The aim is a maximum atomic spin moment of 1.213 μB, within 0.090 μB, among 12 crystals that contain rhenium. Each candidate gets its own PBEsol calculation in VASP.

Earlier calculations already give the mean nearest-neighbour distance of every candidate, listed below.

```
candidate          mean nearest-neighbour distance (Å)
Co2ReSi (Heusler)                                 2.48
ReSnO5 (Amm2)                                     1.89
Mg4ReN4 (P-43m)                                   2.06
Co5Re3 (Pmm2)                                     2.49
Co2ReGe (Heusler)                                 2.51
CoCuRePb (F-43m)                                  2.67
Ru2ReSi (Heusler)                                 2.60
Sr2TiReO6 (Fm-3m)                                 2.12
EuReBiSb (I4/mmm)                                 2.94
Ba2MgReO6 (Fm-3m)                                 2.13
ErPt4Re (F-43m)                                   2.75
FeNi2Re (Pmmm)                                    2.46
```

For crystals that contain rhenium, past results show a larger mean nearest-neighbour distance usually together with a larger maximum atomic spin moment. Candidates are picked accordingly.

ReSnO5 is calculated first and gives 0.324 μB.

Too low. Next is Mg4ReN4, which has a larger mean nearest-neighbour distance (2.06 Å), giving 1.140 μB.

Close enough to 1.213 μB. This crystal is the one, found after two runs.